Choosing the pressure to tune the maximum zone-centre phonon frequency without LO shift of Ca3WO6 (R-3)

Using VASP and PBEsol, we sought the pressure at which the maximum zone-centre phonon frequency without LO shift of Ca3WO6 (R-3) comes to 836 cm⁻¹, with a tolerance of 4 cm⁻¹. Runs are available only at 0, 4, 8 and 16 GPa.

The run at 0 GPa comes first and gives 795 cm⁻¹. Since the first run was already at an end of the range and came out too low, all remaining settings lie on one side. 8 GPa is next and gives 835 cm⁻¹. That matches 836 cm⁻¹ within tolerance, so the search stops here, after two runs.